This section shows how the biaxial strain in the (010) plane needed for a band gap of 1.021 eV in BaGa2As2 (P2_1/c) can be found by calculation. We accept a deviation of 0.010 eV and use PBEsol in VASP. The calculations can be carried out only at the following settings: -4.5, -3, -1.5 and 0 %.

We begin at 0 % and obtain 1.158 eV. Since the first run sat at the edge of the available settings and its value was too high, the remaining settings all lie on one side. Of these, −1.5 % is tried next and gives 1.107 eV. The last two runs define a straight line, which crosses the target at approximately −4.0 %. At the nearest available setting, −4.5 %, we obtain 0.893 eV. If we draw a straight line through the last two runs, it meets the target at roughly −2.7 %. We therefore take the nearest available setting, −3 %, and obtain 1.015 eV. This is within the tolerance of the target, so the search ends here after four runs.